# The biaxial strain in the (0001) plane at which NbWSe2S2 (P3m1) attains a given volume per atom

At what biaxial strain in the (0001) plane does the volume per atom of NbWSe2S2 (P3m1) come to 19.344 Å³, within 0.060 Å³? This is settled by calculations with PBE+D3(BJ) in VASP 6.6.1. Runs could be performed at 0, +0.8, +1.6 and +2.4 % and at no other settings.

At +0.8 %, the first run yields 19.517 Å³.

It is known that stretching a crystal usually gives it more volume. As the current value is too high, the next run uses 0 % and gives 19.224 Å³. Between the neighbouring settings 0 % and +0.8 % the value passes through the target of 19.344 Å³, but neither result is within the tolerance. Of the two, 0 % comes closest, with 19.224 Å³. Interpolating linearly, the target would be reached near +0.33 %.